Finding the biaxial strain in the (001) plane that gives BaSn2PbO6 (Amm2) a target band gap

The search looks for the biaxial strain in the (001) plane that brings the band gap of BaSn2PbO6 (Amm2) to 1.224 eV within 0.020 eV, using PBE+D3(BJ) calculations in VASP. Geometries were relaxed with PBEsol in a preceding step. Runs are possible only at -1, -0.5, 0, +0.5 and +1 %.

Starting at 0 %, the result is 1.151 eV. To find the direction from a result that is too low, a second run is made at -0.5 %, giving 1.227 eV. This meets the target 1.224 eV within the tolerance. The search ends here, after two runs.